### Picking a crystal from the point defects in crystals that contain aluminium by its substitution energy

Goal: among 9 point defects in crystals that contain aluminium, one with a substitution energy of 0.42 eV, within 0.08 eV. I run MACE-MPA-0 in MACE 0.3.16 on the candidates one after the other. Here is the change in volume per atom of each candidate, as known from earlier work:

```
candidate,crystal structure,defect,change in volume (%)
Al2InP3,Cmc2_1,"Cd-doped, cell of 36 atoms",0.1
AlSb,wurtzite,"Zn-doped, cell of 36 atoms",0.1
Ti2AlN,P6_3/mmc,"In-doped, cell of 32 atoms",1.2
TiNbAl6,P4/mmm,"Cd-doped, cell of 32 atoms",1.8
GaAlN2,Pm,"C-doped, cell of 24 atoms",1.4
Ti3AlC2,P6_3/mmc,"N-doped, cell of 48 atoms",-0.4
Al2CoRh,P4/mmm,"Cu-doped, cell of 32 atoms",-0.3
Al5As4P,R3m,"S-doped, cell of 40 atoms",-0.4
AlAg6Bi,Pmm2,"Si-doped, cell of 32 atoms",0.0
```

I go by a trend among point defects in crystals that contain aluminium: a larger change in volume per atom usually comes with a higher substitution energy.

I started with Cd-doped TiNbAl6 and got 1.68 eV. Above target. Next candidate: In-doped Ti2AlN, change in volume per atom 1.2 %, which is smaller. It gives 0.47 eV. This is within tolerance, so the search ends here after two runs.